**Which of the crystals of space group P-4m2 has the wanted bulk modulus**

Which of these 10 crystals of space group P-4m2 has a bulk modulus of 45.95 GPa, within 5.00 GPa? I answered this with PET-OMat-S+D3(BJ) calculations in UPET 0.3.1, one candidate after another.

From earlier calculations I already have the volume per atom for every candidate, listed below.

\begin{tabular}{lr}
\hline
candidate & volume per atom (Å³) \\
\hline
GaAlAs2 & 22.9 \\
InAlN2 & 12.8 \\
InAlSb2 & 31.9 \\
CuInS2 & 20.9 \\
Cd2TeS & 29.7 \\
ZrTiCo2P2 & 14.0 \\
ZrTiCo2Sb2 & 17.4 \\
Ga3InN4 & 12.5 \\
ZrTiCo2Bi2 & 18.6 \\
AlInBi2 & 35.3 \\
\hline
\end{tabular}

Among crystals of space group P-4m2, a larger volume per atom has mostly gone with a lower bulk modulus in earlier results, so I let that guide which candidate to try.

1. For ZrTiCo2P2, the first candidate, I get 187.19 GPa.
2. The result is too high. Next is AlInBi2, whose volume per atom is larger at 35.3 Å³, and it gives 38.46 GPa.
3. Going by a straight line through the last two results, the target lies near a volume per atom of 34.2 Å³. The closest remaining candidate is InAlSb2, at 31.9 Å³, which gives 45.49 GPa.

I stopped here, since this crystal fits the target of 45.95 GPa.